**Picking a candidate from crystals that contain zinc by maximum zone-centre phonon frequency without LO shift**

Among 14 crystals that contain zinc, we want one whose maximum zone-centre phonon frequency without LO shift is 1006.30 cm⁻¹, within 10.00 cm⁻¹. The maximum zone-centre phonon frequency without LO shift is calculated for each candidate in turn, with PET-MAD-S 1.6+D3(BJ) in UPET. We already have the volume per atom of every candidate from earlier calculations. The table sums it up.

```
candidate,volume per atom (Å³)
Zn3Te2S (I-4m2),24.9
ZnCdF4 (Cmmm),13.2
MgZnNF (P-6m2),11.7
ZnS (wurtzite),19.3
Zn4SnSe2S3 (R3m),22.7
MgZnAsF (P-6m2),18.3
ZnCdAsBr (R3m),28.0
Zn3Si2GeN6 (P31m),10.7
ZnHgS2 (P-4m2),22.3
ZnPbTeSe (R3m),31.8
Zn2PBr (R3m),23.0
CaMgZn4As4 (P2/m),19.5
Zn2TeS (P3m1),23.5
ZnPbTe2 (P-4m2),36.5
```

Among crystals that contain zinc, those with a larger volume per atom mostly have a lower maximum zone-centre phonon frequency without LO shift, judging by earlier results. That shapes which candidate we try.

We start with ZnPbTeSe. Its maximum zone-centre phonon frequency without LO shift is 222.66 cm⁻¹. Since the value is too low, we try Zn3Si2GeN6, which has a smaller volume per atom of 10.7 Å³. Result: 1004.05 cm⁻¹. The search ends here after two runs: Zn3Si2GeN6 gives 1004.05 cm⁻¹, within tolerance of the target of 1006.30 cm⁻¹.